The aim is the biaxial strain in the (001) plane giving TaNbN2 (Pm) a volume per atom of 10.364 Å³, within 0.030 Å³, found by PET-OMAD-S calculations in UPET. Results are available solely for -2, -1, 0, +1 and +2 %.

A first calculation at 0 % yields 10.652 Å³.

It is known that stretching a crystal usually gives it more volume. As the value obtained so far is too high, -1 % is chosen next and yields 10.507 Å³.

A straight line through the last two runs reaches the target at about -2.0 %, and the nearest available setting, -2 %, gives 10.363 Å³.

This is within the tolerance of the target, and the search ends.

The table below gives every run in sequence.

```
strain (%)  volume per atom (Å³)
0                         10.652
-1                        10.507
-2                        10.363
```